At what share of Bi replaced by As does the lattice parameter a of MgBi2O6 (P4_2/mnm) reach 4.80 Å, within 0.01 Å? Calculations with PBEsol in the unnamed plane-wave code are used to answer this. The available settings are limited to 0, 6.25, 12.5 and 25 %.

The first run, at 25 %, gives 4.75 Å.

The first run sat at the limit of the available settings and fell short of the target. The next run, with 6.25 %, gives 4.83 Å.

From a linear estimate through the last two points, the target lies at about 13.3 %. The run at the nearest available setting, 12.5 %, gives 4.81 Å.

This meets the target of 4.80 Å within the tolerance, and no further runs are needed.